This study searches for the biaxial strain in the (0001) plane that brings the volume per atom of Ga2InBi2Sb (P3m1) to 33.622 Å³, to within 0.070 Å³, using r2SCAN calculations in VASP 6.6.1. Runs can be performed at -0.75, 0, +0.75 and +1.5 %, and at no settings in between.

The first run, at 0 %, gives 33.126 Å³. At this point the result is too low. It is known that stretching a crystal usually gives it more volume. This points the search toward +0.75 %, where the value is 33.478 Å³. The last step brought the value closer but not far enough, so +1.5 % is tried next, with a result of 33.834 Å³. Both neighbouring settings, +0.75 % and +1.5 %, miss the tolerance, although the target of 33.622 Å³ lies between their results. The search therefore reports +0.75 % as the closest, with 33.478 Å³. Interpolating linearly between the two results gives an estimate of about +1.05 %.